The thickness of a film with (100) faces at which the minimum direct gap of AlAgHg2S4 (I-42m) equals 1.889 eV within 0.050 eV is sought. Calculations are carried out with r2SCAN in the unnamed code. Runs are restricted to the settings 5.8, 8.6, 11.5 and 14.4 Å.

The search is started at 14.4 Å, where 1.427 eV is found. The first run was made at the extreme setting of the range, and the value obtained there was too low. Only settings on one side remain, so 11.5 Å is run next. It gives 1.620 eV.

Since the last change brought the value closer but not yet to the target, a run at 5.8 Å, beyond the previous setting, is carried out and yields 2.492 eV. The target lies between the results at 5.8 Å and 11.5 Å, so the next run is made at 8.6 Å, between these two settings. It gives 1.891 eV. The target is met at 8.6 Å, where the value is 1.891 eV. The search required four runs.